We search for the pressure that sets the mean nearest-neighbour distance of Ga2TeS (P4/mmm) to 2.728 Å within 0.002 Å. Each run uses LDA in CP2K. Calculations are available only at 0, 1, 2, 3 and 4 GPa.

The initial setting is 0 GPa. It yields 2.751 Å. The result to date is too high. The next step follows from the fact that pressure usually brings the atoms closer together. Setting 1 GPa gives 2.739 Å. A linear estimate places the target near 1.9 GPa. The closest available setting is 2 GPa. The run gives 2.727 Å. This is within the tolerance, so no further run is needed.

A complete list of runs, in order of execution, follows.

<table>
<tr><th>pressure (GPa)</th><th>mean nearest-neighbour distance (Å)</th></tr>
<tr><td>0</td><td>2.751</td></tr>
<tr><td>1</td><td>2.739</td></tr>
<tr><td>2</td><td>2.727</td></tr>
</table>